Which biaxial strain in its plane gives ZrHfSe4 (single layer) the right band gap

We want to find the biaxial strain in its plane at which ZrHfSe4 (single layer) has a band gap of 1.597 eV, give or take 0.020 eV. To get there, we run HSE06@PBE in GPAW. All structures had already been relaxed with PBEsol before these calculations. The runs are limited to 0, +1, +2 and +3 %, with nothing in between.

Our first run is at +2 %, and it comes out at 1.459 eV. The value is below the target, but one run doesn't tell us which way to move. At +1 % we get 1.322 eV. From a straight line through the last two runs, the target should be around +3.0 %. We run at +3 %, the nearest available setting, and get 1.588 eV. That's within the tolerance of the target, so we can stop here.